Which of 13 crystals that contain antimony has a volume per atom of 32.071 Å³ within 0.500 Å³? Volume per atom is calculated one candidate at a time with rVV10 in the unnamed code.

Known mean atomic mass of each candidate:

```
candidate           mean atomic mass (u)
SnSb2Te2Se2 (Cm)                  110.77
AlGaSbN (P3m1)                     58.12
B3SbN4 (P-6m2)                     26.28
GeSb2Se4 (I-4m2)                   90.29
Sb4Te5Se (Cm)                     120.40
AlGaSbP (P3m1)                     62.36
Ga2SbI (P3m1)                      97.03
Bi3SbTe2Se4 (Cm)                  131.98
In2GeSb2Te7 (P3m1)                119.92
GeSnSb4S8 (R-3m)                   66.78
Sb4Te3S3 (C2/m)                    96.60
AlGaSbAs (P3m1)                    73.35
Ge2Sb2Te5 (P-3m1)                 114.09
```

For crystals that contain antimony, earlier results link a higher mean atomic mass mostly to a larger volume per atom. The choice of candidates follows this. For B3SbN4, the first candidate, volume per atom is 11.646 Å³. Below the target, so a higher mean atomic mass is tried next. In2GeSb2Te7, at 119.92 u, gives 32.329 Å³. Close enough to 32.071 Å³, so this is the crystal sought.